The task is to determine the biaxial strain in the (10-10) plane that brings the strain normal to the plane of Hf (hcp) to −1.014 %, allowing a deviation of 0.100 %. Each run is a PBEsol calculation in VASP. Consider only -1.5, -0.75, +0.75 and +1.5 %, since runs at any other setting are not possible here.

Start with +0.75 %. The result is −0.522 %. With the value too high, the next setting is chosen on the side indicated by the fact that a crystal that is stretched in a plane usually gets thinner across it. This is +1.5 %, and the result is −1.056 %.

The tolerance is satisfied, and the search is complete. An interpolation between the calculated points places an exact −1.014 % at roughly +1.441 %.